At which strain along [111] under uniaxial stress does the uniaxial stress of MnN2O6 (Pa-3) reach −0.37 GPa, within 0.08 GPa? This section answers the question with PBEsol calculations in VASP. You may choose only among -2, -1, +1 and +2 %, since no other settings can be run.

The first run, at −2 %, gives −0.82 GPa.

At this point the value is too low. It is known that more stretching needs more tensile stress, so the search moves to −1 %. The result there is −0.42 GPa.

At −1 %, with −0.42 GPa, the −0.37 GPa target is met after two runs.